Which of these 14 crystals of space group Cm has a formation energy of −1.5556 eV/atom, to within 0.1000 eV/atom? We find out by calculating candidates one after another with PBEsol in the unnamed code. Earlier calculations give the following volume per atom for each candidate.

| candidate | volume per atom (Å³) |
|---|---|
| TiNb2WO8 | 12.446 |
| Al4GaAs5 | 22.811 |
| GaIn7Sb7As | 32.956 |
| Si3Ge2 | 21.012 |
| SiSn | 26.584 |
| Sc3Al2InN6 | 10.462 |
| Ti3CrAlN5 | 8.896 |
| AlGa3Hg2Se4 | 26.518 |
| TiTaNb2O8 | 12.890 |
| Ta2WMoN4 | 12.263 |
| Al2GaInSbAs3 | 25.572 |
| Zn3Ga3SbAs2S3 | 21.980 |
| HfMoAs4 | 17.866 |
| Na4Mg4SbP3 | 26.166 |

Earlier results for crystals of space group Cm show that a larger volume per atom mostly goes with a higher formation energy. We use that to guide the choice.

The first candidate is HfMoAs4, and its formation energy comes out at −0.5215 eV/atom. That is too high, so we move to a crystal with a smaller volume per atom: Ti3CrAlN5, at 8.896 Å³. It gives −1.4964 eV/atom. That matches the target of −1.5556 eV/atom, and the search ends with this crystal.